The lattice parameter c of GaB3As2N2 (Pmm2) should come to 5.487 Å, within 0.003 Å. The question is which pressure achieves this, and rev-vdW-DF2 calculations in Quantum ESPRESSO settle it. The calculations could be run only at 0, 2, 4 and 8 GPa.

At 0 GPa, the first calculation yields 5.514 Å. The value stands too high at this point. Because pressure usually shortens the lattice parameters, the right move is clear. The search goes to 4 GPa. There it finds 5.486 Å. That is within the tolerance, so the search ends here. Interpolation between the runs suggests that 3.86 GPa would give exactly 5.487 Å.